**Candidate search for a given Fermi velocity among crystals that contain germanium**

Target: a Fermi velocity of 9.138 ×10⁵ m/s, within 0.200 ×10⁵ m/s, among 10 crystals that contain germanium. Candidates are calculated one at a time with MS2 in VASP 6.6.1. Geometry relaxation was done separately, with PBE. Known mean atomic mass for all candidates:

\begin{tabular}{lrr}
\hline
candidate & structure & mean atomic mass (u) \\
\hline
CoRuSiGe & P4mm & 65.2 \\
PtGe & zinc blende & 133.9 \\
MnNiGeSn & F-43m & 76.2 \\
CoPtSiGe & Pmm2 & 88.7 \\
PtGe & wurtzite & 133.9 \\
SnGeSiC & Pmm2 & 57.9 \\
CoPdSiGe & Pmm2 & 66.5 \\
CoIrSiGe & Pmm2 & 88.0 \\
PtGe & NiAs type & 133.9 \\
CoNiSiGe & Pmm2 & 54.6 \\
\hline
\end{tabular}

Guide for the choice: in earlier results on crystals that contain germanium, those with a higher mean atomic mass mostly had a higher Fermi velocity.

The search begins with CoIrSiGe, which gives 4.172 ×10⁵ m/s. The value is too low. PtGe (zinc blende), with a higher mean atomic mass of 133.9 u, comes next and gives 9.218 ×10⁵ m/s. This is the crystal that was sought. The search ends.